Setting the static permittivity of GaN (wurtzite) by varying the biaxial strain in the (10-10) plane

The aim is a static permittivity of 10.46 for GaN (wurtzite), within 0.04. The biaxial strain in the (10-10) plane required is searched for with PBEsol in the unnamed code. Calculations are available for 0, +1, +2 and +3 % only.

The first calculation, at +1 %, results in 10.70.

The value exceeds the target, but the direction of change cannot be told from a single run. A further run at 0 % gives 10.45.

With this, the tolerance is satisfied. In total, two runs were made.

Interpolation between the runs places exactly 10.46 at about +0.04 %.